Finding the biaxial strain in the (10-10) plane that gives Li2WGeO6 (R-3) a chosen density

For Li2WGeO6 (R-3), the question is which biaxial strain in the (10-10) plane gives a density of 5.98 g/cm³ within 0.02 g/cm³. It is answered with PBE calculations, run in VASP 6.6.1. Only the settings 0, +1.2, +2.4 and +3.6 % are available for runs.

The result of the first run, at +3.6 %, is 5.88 g/cm³. Here the value is too low, and stretching a crystal usually lowers its density. This points to +1.2 % as the next setting, which yields 6.09 g/cm³. A straight line through the last two runs reaches the target at about +2.5 %. The nearest available setting is +2.4 %, which gives 5.98 g/cm³. This meets the target of 5.98 g/cm³ within the tolerance, and no further runs are needed.